Selecting from crystals of three elements on the basis of minimum direct gap

This study searches 10 crystals of three elements for a minimum direct gap of 2.00 eV within 0.10 eV. Each candidate is evaluated in turn with r2SCAN as implemented in VASP.

The volume per atom of each candidate, known from earlier calculations, is listed below.

| candidate | volume per atom (Å³) |
|---|---|
| SrCd2Sb2 (P-3m1) | 30.898 |
| MgHfN2 (I4_1/amd) | 11.062 |
| MgCd2S3 (Imm2) | 24.428 |
| RbNaH2 (P4/mmm) | 21.435 |
| Cu3SbS4 (I-43m) | 17.951 |
| Mg2CdO3 (I4/mmm) | 10.884 |
| Pb3Te2S (I4/mmm) | 32.276 |
| GaCuSe2 (P6_3/mmc) | 22.720 |
| MgZn2O3 (I-4m2) | 11.837 |
| ZrNF (half-Heusler) | 11.588 |

Earlier results for crystals of three elements indicate that those with a larger volume per atom mostly have a smaller minimum direct gap, and this trend guides the choice of candidates.

1. Cu3SbS4 is calculated first and gives 0.79 eV.
2. As this falls short of the target, a crystal with a smaller volume per atom is chosen next: Mg2CdO3, with 10.884 Å³, which gives 3.20 eV.
3. A straight line through the last two results places the target at a volume per atom of about 14.403 Å³. Of the remaining candidates, MgZn2O3 (11.837 Å³) comes closest and gives 1.95 eV.

With 1.95 eV, MgZn2O3 satisfies the target of 2.00 eV after three runs.